### Finding the biaxial strain in the (0001) plane that gives Mo2GePbTe6 (R3) a chosen density

For Mo2GePbTe6 (R3), the question is which biaxial strain in the (0001) plane gives a density of 6.848 g/cm³ within 0.006 g/cm³. It is answered with rev-vdW-DF2 calculations, run in VASP. The choice is limited to 0, +1, +2 and +3 %, since these are the only settings at which runs can be made.

The result of the first run, at 0 %, is 6.886 g/cm³. Here the value is too high, and stretching a crystal usually lowers its density. This points to +1 % as the next setting, which yields 6.851 g/cm³. The target, 6.848 g/cm³, is reached within the tolerance, so the search ends.